At which pressure does the mean nearest-neighbour distance of CaHfSO2 (P4/mmm) reach 2.281 Å? A deviation of 0.002 Å is allowed. The runs use PBE in VASP 6.6.1. The settings at which a calculation may be performed are restricted to 0, 3, 6 and 9 GPa.

At 0 GPa, the first run yields 2.315 Å.

So far the result was too high. It is known that pressure usually brings the atoms closer together. That pointed to 6 GPa as the next setting. The run gave 2.282 Å.

The value is close enough to the target. No further runs are needed.